# Searching among films that contain molybdenum for a crystal with a given surface energy

Here I look among 12 films that contain molybdenum for one with a surface energy of 1.966 J/m² within 0.050 J/m², calculating each candidate in turn with PET-OMat-S in UPET.

From earlier calculations, the candidates have the following mean nearest-neighbour distances.

```
candidate	crystal structure	film	mean nearest-neighbour distance (Å)
Ti3Mo4(110)	C2/m	12.7 Å	2.566
W2MoSi6(100)	Fmmm	9.1 Å	2.545
FeMo2(001)	Fmmm	12.9 Å	2.577
MoSiC2(11-20)	R3m	7.8 Å	1.885
TaMo2(100)	Fmmm	6.3 Å	2.605
W3Mo(010)	Cmmm	8.9 Å	2.677
VCo2MoSi2(100)	Pmn2_1	5.3 Å	2.320
TiMo2(010)	Fmmm	6.9 Å	2.690
TiMo2Si6(001)	C222	6.5 Å	2.513
V2RuMo(110)	Heusler	4.2 Å	2.460
CoRu3Mo3(11-20)	R3m	5.4 Å	2.530
CoMoSi(110)	half-Heusler	5.9 Å	2.335
```

In earlier results for films that contain molybdenum, the surface energy is mostly higher when the mean nearest-neighbour distance is larger. This tells me which candidate to try.

My first choice is TaMo2(100), which gives 3.173 J/m². The result is above the target. Next I try MoSiC2(11-20), whose mean nearest-neighbour distance is smaller (1.885 Å), and obtain 1.869 J/m². Too low. I move to a larger mean nearest-neighbour distance and choose CoMoSi(110) (2.335 Å), which gives 1.945 J/m². The result is within the tolerance, so this is the crystal I wanted.